# Adjusting the effective hole mass of Cd2SeSO8 (Amm2) by varying the biaxial strain in the (001) plane

Our question concerns Cd2SeSO8 (Amm2): for which biaxial strain in the (001) plane is its effective hole mass equal to 1.53 mₑ, within a tolerance of 0.01 mₑ? We answer it by calculation, using CP2K with PBE+D3(BJ). The calculations can be carried out only at the following settings: -1.6, -0.8, 0, +0.8 and +1.6 %.

At 0 %, the calculated value is 1.63 mₑ. Because the value is too high and one run gives no sense of direction, we make a second run, at +1.6 %. This gives 1.78 mₑ. The last two runs define a straight line, which crosses the target at approximately −1.07 %. At the nearest available setting, −0.8 %, we obtain 1.58 mₑ. A linear estimate from the last two runs places the target near −1.40 %. The closest setting we can use is −1.6 %, and there the result is 1.53 mₑ. Since this value is close enough to the target of 1.53 mₑ, the search is complete. It took four runs.

To close this part, the runs are shown once more in a single table, in the order in which they were done.

| strain (%) | hole mass (mₑ) |
|---|---|
| 0 | 1.63 |
| 1.6 | 1.78 |
| −0.8 | 1.58 |
| −1.6 | 1.53 |